A search was undertaken among 9 crystals of space group Pm for a bulk modulus of 60 GPa, within 3 GPa. Candidates are treated individually, with GFN1-xTB in tblite 0.8.0. The table below records the volume per atom of the candidates, taken from earlier calculations.

| candidate | volume per atom (Å³) |
|---|---|
| Ge6SnPb | 27.2 |
| Ga5InSbAs2P3 | 24.2 |
| Si5SnN8 | 11.6 |
| Al5GaAs5P | 21.9 |
| Si5Ge2Sn | 23.6 |
| Al5GaAs2P4 | 21.6 |
| AlGa5As5N | 21.5 |
| Si5PbN8 | 12.3 |
| Si5Ge6Sn | 23.8 |

Within crystals of space group Pm, earlier results suggest that the bulk modulus is mostly lower where the volume per atom is larger. The candidates are chosen with this in mind.

The search started from Si5SnN8, for which the calculated bulk modulus is 147 GPa.

As the value is too high, the search moved to a larger volume per atom, taking Si5Ge6Sn (23.8 Å³). The outcome was 74 GPa.

From a linear estimate through the last two points, a volume per atom of about 26.1 Å³ is expected to meet the target. Ge6SnPb, with 27.2 Å³, lies closest, and it gave 61 GPa.

The result matches the target of 60 GPa, so this is the crystal that was looked for.